Share of P replaced by N and the mean nearest-neighbour distance of AlGa2InP4 (P-42m)

The target was a mean nearest-neighbour distance of 2.422 Å, within 0.020 Å, for AlGa2InP4 (P-42m), to be reached by choosing the share of P replaced by N. The calculations were done with MACE-MPA-0 in MACE. No runs were possible at settings other than 0, 25, 50 and 75 %.

A first run was made at 25 %, giving 2.177 Å. The result lay below the target, and a second point was needed to find the direction. At 50 % the value was 2.106 Å.

The step had been in the wrong direction. A run at 0 %, on the opposite side, gave 2.420 Å. The result matched the target of 2.422 Å within the tolerance, and no further runs were made.